We search 12 crystals that contain lead for a formation energy of −2.68 eV/atom, allowing 0.09 eV/atom. The candidates are calculated one after another with PBE, using GPAW. The table below lists the volume per atom of every candidate, taken from earlier calculations.

```
candidate      structure  volume per atom (Å³)
Na4PbTeC             R3m                 33.04
Cd3WPb3Sb2O14       P321                 18.04
K4PbTeC              R3m                 44.35
Ti2SnPbO6            R-3                 15.88
AuPb2             I4/mcm                 26.91
PbBIF4             F-43m                 17.87
Sr2SnPbO6          Fm-3m                 14.68
SrTi2PbO6           I4mm                 12.92
MoPb2             I4/mmm                 22.52
Ba3Mn4PbO12        P-3m1                 13.03
Cs2SnPbI6         Pmn2_1                 47.89
HfPbO4              Cmmm                 13.70
```

The choice is guided by earlier results for crystals that contain lead, in which a larger volume per atom mostly comes with a higher formation energy.

The search starts with AuPb2, which gives −0.10 eV/atom.

This is too high, so the next candidate should have a smaller volume per atom: SrTi2PbO6, with 12.92 Å³. It gives −2.70 eV/atom.

This is the crystal we were looking for, so the search ends here.